We look for the number of layers at which GeSnSe2 (Pmc2_1) has a band gap of 1.073 eV, within 0.050 eV, using rVV10 in VASP. The set of possible settings is limited to 1, 2, 3 and 5 layers.

The search begins with a run at 5 layers, which gives 0.000 eV. Since the first run already used a setting at the edge of the range and gave too low a value, only one direction is left. The run with 2 layers gives 0.809 eV.

The step helped but did not go far enough. At 1 layer, further along, the result is 1.064 eV. This is within the tolerance, so the search ends here.